# The Drude plasma energy of elemental crystals: locating a chosen value

To find which of 13 elemental crystals reaches a Drude plasma energy of 6.665 eV within 0.300 eV, calculations with WC in Elk are made candidate by candidate. Before these calculations, the structures were relaxed with another method, PBEsol. For each candidate, earlier calculations give the Fermi velocity shown in the table.

| candidate | structure | mean Fermi velocity (×10⁵ m/s) |
|---|---|---|
| W | bcc | 8.3 |
| Ba | fcc | 3.2 |
| Pt | fcc | 4.4 |
| Li | bcc | 8.4 |
| Rh | fcc | 6.2 |
| Ag | fcc | 14.2 |
| Ir | fcc | 7.9 |
| Al | fcc | 14.3 |
| Ca | fcc | 3.5 |
| V | bcc | 4.1 |
| Pd | fcc | 3.0 |
| Mo | bcc | 8.1 |
| Ta | bcc | 6.1 |

For elemental crystals, earlier results indicate that the Drude plasma energy is mostly higher where the Fermi velocity is higher. The search uses this as a guide.

First comes Ba, with a Drude plasma energy of 2.932 eV. With the result below the target, Li is chosen for its higher Fermi velocity of 8.4 ×10⁵ m/s. It gives 6.730 eV. Since this is within the tolerance of the target value, this crystal is the one that was looked for, found after two runs.